## Finding the share of Sb replaced by As at which BaMg2Sb2 (P-3m1) reaches a target Debye temperature

Calculations at the PET-OMAD-S level in UPET 0.3.1 were used to locate the share of Sb replaced by As at which BaMg2Sb2 (P-3m1) attains a Debye temperature of 306.1 K, to within 3.0 K. Runs can be carried out only at 0, 25, 50, 75 and 100 %, with no intermediate settings.

We began at 75 %, which yields 284.7 K. As the value falls short of the target and one run alone gives no indication of direction, we tried 100 % next and obtained 307.0 K. The value is within the tolerance, which ends the search. An exact value of 306.1 K would correspond, by interpolation, to about 99.0 %.